Which of 12 crystals that contain carbon has a density of 7.693 g/cm³, within 0.200 g/cm³? Candidates are calculated one after another with CHGNet 0.3.0+D3(BJ), run in the chgnet package. The candidates, with their known mean atomic mass:

<table>
<tr><th>candidate</th><th>mean atomic mass (u)</th></tr>
<tr><td>SiC (P6_3mc)</td><td>20.05</td></tr>
<tr><td>SiPbC2 (R3m)</td><td>64.83</td></tr>
<tr><td>GeC3O8 (C2)</td><td>19.72</td></tr>
<tr><td>SnC (P6_3mc)</td><td>65.36</td></tr>
<tr><td>H4CN2O (Pnma)</td><td>7.51</td></tr>
<tr><td>CF4 (C2/c)</td><td>17.60</td></tr>
<tr><td>CO2 (P4_2/mnm)</td><td>14.67</td></tr>
<tr><td>CuH4C5SN3 (P2_1)</td><td>14.41</td></tr>
<tr><td>CO2 (C2/c)</td><td>14.67</td></tr>
<tr><td>SiC (P3m1)</td><td>20.05</td></tr>
<tr><td>Si7SnC8 (Cm)</td><td>25.71</td></tr>
<tr><td>H4CN2O (P-42_1m)</td><td>7.51</td></tr>
</table>

Earlier results for crystals that contain carbon show that those with a higher mean atomic mass mostly have a higher density. This was used to guide the choice. A first calculation, for GeC3O8, gives 3.672 g/cm³. Since the last value falls short of the target, a candidate with a higher mean atomic mass is chosen. SiPbC2 (64.83 u) gives 7.791 g/cm³. The crystal sought has been found.